Target: Debye temperature of 789.27 K, tolerance 20.00 K. Candidates: 10 crystals of three elements. Method: LDA. Program: GPAW 26.7.0. Calculations are made one candidate at a time. Known values of mean atomic mass for all candidates:

| candidate | structure | mean atomic mass (u) |
|---|---|---|
| ZrZnCu2 | Heusler | 70.9 |
| Hg3PbF8 | Pm-3m | 80.1 |
| SrCu2Se2 | I4/mmm | 74.5 |
| MgHgSe2 | P-4m2 | 95.7 |
| NaYS2 | R-3m | 44.0 |
| Cu3PSe4 | P-43m | 67.2 |
| Al2SbAs | R3m | 62.7 |
| ScGaN2 | R-3m | 35.7 |
| Ca3PCl3 | Pm-3m | 36.8 |
| TiBeSi | P6_3/mmc | 28.3 |

Selection rule, valid for crystals of three elements: a higher mean atomic mass mostly indicates a lower Debye temperature, according to earlier results.

1. The search begins with Cu3PSe4, which gives 259.65 K.
2. Since the value falls short of the target, the search moves to a lower mean atomic mass. TiBeSi, at 28.3 u, gives 776.08 K.

This crystal meets the criterion, which concludes the search.